For CoPt3Si3Ge (Pm), the biaxial strain in the (001) plane is varied until the volume per atom comes to 14.259 Å³ within 0.010 Å³. Runs use VASP with PBEsol. Calculations can be run at -1.5, -1, -0.5 and 0 % and at no other settings.

Starting at 0 %, the result is 14.293 Å³. The current value is too high. Since stretching a crystal usually gives it more volume, the next run uses -1 %, which gives 14.151 Å³. With the target between the results at -1 % and 0 %, the run at -0.5 % gives 14.221 Å³. No setting meets the tolerance. -0.5 % and 0 % are neighbours whose results bracket 14.259 Å³, and the closer of the two is 0 % at 14.293 Å³. Linear interpolation places the target near -0.24 %.